The question is which of 11 crystals that contain yttrium has a maximum zone-centre phonon frequency without LO shift of 590.73 cm⁻¹, within 10.00 cm⁻¹. The maximum zone-centre phonon frequency without LO shift is calculated for one candidate at a time with MACE-MPA-0 in MACE.

The following table lists the candidates together with their volume per atom, taken from earlier calculations.

| candidate | volume per atom (Å³) |
|---|---|
| YNbBe2Si2 (P-3m1) | 14.91 |
| LuYSc2O6 (Imm2) | 12.69 |
| RbYSO (Pmm2) | 28.43 |
| Rb2Y2S3O (Pm) | 25.66 |
| YAl2Ga2InP6 (Cm) | 23.15 |
| Y2Se2S (P-6m2) | 30.37 |
| YGa3N4 (Cmmm) | 11.09 |
| YAgPt2O4 (I4/mmm) | 13.52 |
| Y2PTe2O (P-3m1) | 21.65 |
| Y2SnPbO6 (R-3) | 15.97 |
| Y2Sc3N5 (C2/m) | 12.89 |

The selection relies on a trend found earlier for crystals that contain yttrium: a larger volume per atom mostly accompanies a lower maximum zone-centre phonon frequency without LO shift.

The first candidate is Y2Sc3N5, whose maximum zone-centre phonon frequency without LO shift comes out as 608.15 cm⁻¹.

This is too high, so a crystal with a larger volume per atom is taken next: YAgPt2O4, with a volume per atom of 13.52 Å³. It gives 631.70 cm⁻¹.

Contrary to expectation, the calculation for YAgPt2O4 moves the result away from the target. The volume per atom is therefore not decisive by itself. The search is continued. Since the value is too high, the search moves to a larger volume per atom and takes YNbBe2Si2 (14.91 Å³), which yields 620.71 cm⁻¹.

Too high a result calls for a larger volume per atom. The candidate Y2PTe2O, at 21.65 Å³, gives 239.98 cm⁻¹.

Joining the two most recent results by a straight line indicates a volume per atom of about 15.44 Å³. Among those left, Y2SnPbO6 (15.97 Å³) lies nearest and gives 595.38 cm⁻¹.

This is the crystal that was looked for, and the search stops here.